Task: among 13 films that contain beryllium, find one with a minimum direct gap of 3.115 eV, within 0.100 eV. Each candidate is calculated in turn with PBE in GPAW. The mean nearest-neighbour distance of every candidate is known from earlier calculations. Here they are.

```
candidate,crystal structure,film,mean nearest-neighbour distance (Å)
BeSnAs2(11-20),R3m,8.0 Å,2.3553
BeCd2Se2S(010),Imm2,18.4 Å,2.3502
BeGeAsP(11-20),R3m,7.6 Å,2.2343
K4BeAsP(11-20),R3m,11.3 Å,2.6967
Zn2BeTeS2(010),Imm2,3.9 Å,2.2327
LiBeP(100),P4/nmm,3.6 Å,2.2156
BeS(110),zinc blende,10.3 Å,2.0712
Be2Cd2TeS3(11-20),P3m1,3.9 Å,2.2303
BeTe(10-10),wurtzite,13.8 Å,2.4067
BeGeAs2(11-20),R3m,7.7 Å,2.2909
BeSe(11-20),wurtzite,11.0 Å,2.1980
BeSiN2(110),I-42d,5.8 Å,1.6805
LiBeAs(100),P4/nmm,5.6 Å,2.3621
```

Among films that contain beryllium, earlier results link mean nearest-neighbour distance and minimum direct gap. A larger mean nearest-neighbour distance mostly means a smaller minimum direct gap. We pick candidates on that basis. The first candidate is BeCd2Se2S(010). Its minimum direct gap comes out as 1.243 eV. Below the target. The next candidate, BeS(110), has a smaller mean nearest-neighbour distance of 2.0712 Å. It gives 3.500 eV. Draw a straight line through the last two results. It meets the target at a mean nearest-neighbour distance of about 2.1188 Å. So we try BeSe(11-20), whose mean nearest-neighbour distance is 2.1980 Å. It gives 3.126 eV. This is the crystal we were looking for.